**The pressure at which GaRu (CsCl type) reaches a target electron mean free path at 300 K**

The question was at which pressure the electron mean free path at 300 K of GaRu (CsCl type) comes to 6.8 nm, within 0.1 nm. We answered it with r2SCAN calculations in the unnamed code. Calculations are available only at 0, 1.5, 3, 4.5 and 6 GPa.

A first calculation at 0 GPa yielded 5.9 nm. The search began at an extreme setting. That run gave a value below the target. All remaining candidates therefore lie on one side. The next run, at 1.5 GPa, gives 6.2 nm. Drawing a straight line through the last two results gives about 4.5 GPa for the target. The closest setting available, 4.5 GPa, gave 6.6 nm. A linear estimate from the last two runs places the target near 6.0 GPa. We used the nearest available setting, 6 GPa, and obtained 6.8 nm. This meets the tolerance. In total, the search required four runs.